To find which of 15 crystals that contain carbon has a bulk modulus of 169.98 GPa within 10.00 GPa, I calculated the candidates one by one using VASP 6.6.1 at the PBEsol level. For each candidate, the volume per atom was already available from earlier calculations. These values are as follows.

| candidate | structure | volume per atom (Å³) |
|---|---|---|
| Si7C | Amm2 | 17.3 |
| Ta3P2C | R32 | 14.2 |
| SiCN2 | Pmn2_1 | 8.9 |
| Ta3VC4 | Pm-3m | 10.5 |
| Zr2CN | P4/mmm | 12.3 |
| CuSeCN | P6_3mc | 19.2 |
| HfSi4C5 | I-4 | 11.3 |
| Zr4CN | Cmmm | 16.2 |
| Zr2TiC3 | I4/mmm | 11.9 |
| LaRuC | P4/nmm | 18.8 |
| Nb4Si2CN | P-3m1 | 13.5 |
| CrMoC2 | P-3m1 | 9.3 |
| HfVCN | P4/mmm | 10.4 |
| Ta2SeC | Imm2 | 14.2 |
| Al4CSN2 | I-42m | 12.6 |

The choice was guided by earlier results for crystals that contain carbon, in which a larger volume per atom mostly came with a lower bulk modulus.

1. A first calculation for Zr2CN gave 253.81 GPa.
2. With the result too high, a larger volume per atom was called for, and Zr4CN (16.2 Å³) came next, giving 176.10 GPa.

Its value matches the target of 169.98 GPa within the tolerance, so this is the crystal I was looking for.